This page records a search for the uniaxial strain along x that gives Ti (hcp) a volume per atom of 16.87 Å³, within 0.03 Å³. All runs were made with r2SCAN in the unnamed code. Runs may be carried out at -3, -2.5, -2, -1.5, -1, -0.5 and 0 %, and at no other settings.

At -3 %, a value of 16.80 Å³ is found in the first run.

It is known that stretching a crystal usually gives it more volume. With the current value too low, the search was therefore moved to -2.5 %, which gave 16.89 Å³.

The target of 16.87 Å³ is met at -2.5 %, with 16.89 Å³. Two runs were needed.

Interpolation between the runs places exactly 16.87 Å³ at about -2.611 %.